Target band gap within crystals of space group R32 that contain oxygen

Target: a band gap of 0.9 eV, within 0.2 eV, among 8 crystals of space group R32 that contain oxygen. Calculations run one candidate at a time, with revTPSS in VASP. The crystal structures had been relaxed with PBEsol before these calculations. For guidance, the known mean atomic mass of all candidates:

| candidate | mean atomic mass (u) |
|---|---|
| CaHfFe2O6 | 43 |
| SrY2B2O7 | 33 |
| BaHfFe2O6 | 52 |
| ScAlO3 | 24 |
| SrLaFe2O6 | 43 |
| LaNi3B4O12 | 28 |
| LaFe3B4O12 | 27 |
| KBe2BO3F2 | 17 |

The choice follows earlier results for crystals of space group R32 that contain oxygen: those with a higher mean atomic mass mostly have a smaller band gap. The search begins with ScAlO3, whose band gap is 4.6 eV. That is too high, so the next candidate should have a higher mean atomic mass: CaHfFe2O6, with 43 u, which gives 0.0 eV. Since the value is too low, LaNi3B4O12 is tried next for its lower mean atomic mass of 28 u. It gives 0.0 eV. That is below the target, so the next candidate should have a lower mean atomic mass: LaFe3B4O12, whose mean atomic mass is 27 u. It gives 0.8 eV. Close enough to 0.9 eV, so this crystal is the one looked for.